# Shear strain between [0001] and [11-20] as a control on the band gap of Al4C3 (R-3m)

Which shear strain between [0001] and [11-20] gives Al4C3 (R-3m) a band gap of 1.413 eV, within 0.007 eV, is the question here, and calculations with rVV10 in VASP settle it. Only the settings 0, +1.8, +3.6 and +5.4 % enter the calculations, so the answer must come from among them.

We begin at +3.6 % and obtain 1.370 eV. The first value is too low, but the way up is not yet clear. A run at 0 % gives 1.455 eV.

From the last two runs, a linear estimate gives about +1.8 %. The nearest setting we can use is +1.8 %, which yields 1.416 eV. This meets the target of 1.413 eV within the tolerance, so no further runs are needed.